Looking for the biaxial strain in the (110) plane that gives InP (zinc blende) a mean nearest-neighbour distance of 2.5717 Å (within 0.0009 Å). Using CHGNet 0.3.0 in the chgnet package. The available settings are -2, -1, 0, +1 and +2 %. Nothing in between can be run.

First run at 0 %: 2.5797 Å.

-1 % is next, because stretching a crystal usually moves its atoms apart and the value so far is too high. It gives 2.5722 Å. This is within the tolerance of the target. The search ends.